We look for the pressure that brings the volume per atom of SnS2 (CdI2 type) to 22.2 Å³, to within 0.1 Å³, with r2SCAN+D3(BJ) calculations run in VASP 6.6.1. The available settings are 0, 0.5, 1 and 1.5 GPa, and no others.

The run at 0 GPa comes first and returns 23.0 Å³. The current result is too high. Because pressure lowers the volume per atom, the step goes to 1 GPa. It gives 22.2 Å³. The result is close enough to 22.2 Å³, and the search ends here.